A scan over the biaxial strain in its plane to reach a wanted minimum direct gap for Hf2TiSnS8 (single layer)

Our aim is a minimum direct gap of 0.74 eV for Hf2TiSnS8 (single layer), within 0.01 eV. The setting to vary is the biaxial strain in its plane, and each run is a PBE calculation in GPAW. Structural relaxation was done in a separate step with PBEsol, ahead of these calculations. Runs can be done at 0, +0.8, +1.6 and +3.2 %, but not at any setting in between or beyond.

The first run, at 0 %, gives 0.63 eV. The first run used the setting at one end of the range, and its value came out too low. That leaves only settings on one side, so the next run uses +0.8 %. It gives 0.68 eV. A linear estimate from the last two runs points to about +1.76 %. We use +1.6 %, the nearest setting we can run, and obtain 0.74 eV. This lies within the tolerance, and we stop here after three runs.

For reference, here are all the runs in the order they were carried out.

```
strain (%)  minimum direct gap (eV)
0                              0.63
0.8                            0.68
1.6                            0.74
```